### Selecting one of the films with (100) faces by its ionisation energy

The aim is to find, among 9 films with (100) faces, a crystal whose ionisation energy is 5.4 eV within 0.1 eV. Each candidate is calculated in turn with revPBE in GPAW. The geometries used here come from an earlier relaxation with PBE. Earlier calculations provide the band gap for every candidate. The following table collects these values.

| candidate | crystal structure | film | band gap (eV) |
|---|---|---|---|
| Al2O3(100) | C2/m | 17.4 Å | 4.329 |
| SnPb4Te4Se(100) | Imm2 | 9.1 Å | 0.782 |
| Si4GeSn(100) | Imm2 | 8.1 Å, H-capped | 0.975 |
| YClO(100) | P4/nmm | 9.8 Å | 4.255 |
| GeO2(100) | rutile | 11.2 Å | 1.864 |
| Al4Ga2As3P3(100) | – | 8 Å, P at the surface | 1.273 |
| Pb5Te2Se3(100) | C2/m | 12.9 Å | 0.688 |
| TiO2(100) | Pbcn | 6.9 Å | 2.561 |
| Al4Ga2Sb3As3(100) | – | 8 Å, Sb at the surface | 0.632 |

We rely on a trend found in earlier results for films with (100) faces. A larger band gap there mostly comes with a higher ionisation energy. This trend informs which candidate to try.

The search starts with Si4GeSn(100), which gives 4.4 eV. This result is too low, so the next candidate should have a larger band gap. It is GeO2(100), with a band gap of 1.864 eV, and gives 8.2 eV. From a straight line through the last two results, the target lies at a band gap of about 1.209 eV. The next candidate is Al4Ga2As3P3(100), with 1.273 eV. Its result is 5.4 eV. The result agrees with the target of 5.4 eV within the tolerance. This crystal is the one looked for.